Finding the right pressure for a chosen mean nearest-neighbour distance in HfSn2Pb3O9 (P4/mmm)

The task is to find the pressure at which HfSn2Pb3O9 (P4/mmm) has a mean nearest-neighbour distance of 2.210 Å, within 0.002 Å, using PBE calculations in VASP. The calculations can only be run at a fixed set of settings: 0, 2.5, 5 and 10 GPa.

The first run, at 0 GPa, gives 2.232 Å. It is well established that pressure usually brings the atoms closer together. Given that the current value is too high, 2.5 GPa is the natural next choice, and it yields 2.221 Å. Going by a straight line through the last two runs, the target should be near 5.0 GPa. The nearest setting, 5 GPa, produces 2.210 Å. That meets the target within the tolerance, so no further runs are needed.